We search 11 crystals that contain indium for a band gap of 0.466 eV, within 0.100 eV, with one AM05 calculation in VASP per candidate. Prior to these calculations, the structures were relaxed with PBEsol.

Each candidate's mean atomic mass, already known, is listed in the table.

| candidate | structure | mean atomic mass (u) |
|---|---|---|
| InCuSn2O6 | Pmm2 | 51 |
| Y3InN4 | I4/mmm | 55 |
| Li3GaIn | R3m | 41 |
| ScInGeSe4 | I-4m2 | 78 |
| YInO3 | R32 | 50 |
| SrMgInAg | I4/mmm | 84 |
| AlIn4As3P2 | I-4m2 | 77 |
| ScInSi2O7 | C2 | 30 |
| Al2InN3 | P6_3mc | 35 |
| Zr2InNiAu | Cmmm | 111 |
| In2O3 | Pnma | 56 |

The choice uses the trend found earlier for crystals that contain indium: a higher mean atomic mass mostly comes with a smaller band gap.

The first candidate, ScInGeSe4, gives 0.000 eV.

Being too low, the result calls for a lower mean atomic mass. AlIn4As3P2, with 77 u, gives 0.445 eV.

The search therefore ends here, with this crystal as the one sought.